Which pressure gives Ir (hcp) a maximum zone-centre phonon frequency without LO shift of 214.00 cm⁻¹, within 1.00 cm⁻¹? Runs with r2SCAN in GPAW settle it. You can run the calculation at 0, 5, 10, 15 and 20 GPa, but at no other setting.

The first run, at 0 GPa, gives 194.07 cm⁻¹. The first run used an end setting of the range and its result was too low, so only settings on one side remain. The next is 5 GPa, which gives 201.20 cm⁻¹.

A straight line through the last two runs reaches the target near 14.0 GPa. The nearest available setting is 15 GPa, which gives 214.39 cm⁻¹. That meets the target 214.00 cm⁻¹ within the tolerance. Search complete after three runs.